Adjusting biaxial strain in the (110) plane to reach a specified static permittivity in Cs2RbF3 (I4/mmm)

Which biaxial strain in the (110) plane gives Cs2RbF3 (I4/mmm) a static permittivity of 11.2, to within 0.2? This is determined by calculations with PBE in the unnamed code. The available settings are -1.2, 0, +1.2 and +2.4 %, and runs at any other setting are not possible.

Run 1, at 0 %: 10.7. Since one run cannot show the direction, and the value is below the target, the next run is at +1.2 %. It yields 11.8. 0 % and +1.2 % are adjacent and their results straddle 11.2. Neither is close enough. 0 % gives the smaller deviation, with 10.7. On a straight line, 11.2 would be reached at about +0.5 %.